For Hf3Ni2Si3 (Cmcm), which biaxial strain in the (001) plane gives a volume per atom of 14.86 Å³ within 0.04 Å³? Calculations with PBEsol in SIESTA answer this. The calculations cover -3, -2, -1 and 0 %. No other settings are available.

Start at 0 %. Result: 14.94 Å³. The value so far is too high. Since stretching a crystal usually gives it more volume, the next setting is -1 %. It gives 14.74 Å³. No available setting hits the target. 14.86 Å³ lies between the results of the adjacent settings -1 % and 0 %, and both are outside the tolerance. The nearer one is 0 %, at 14.94 Å³. A linear estimate places the target at about -0.4 %.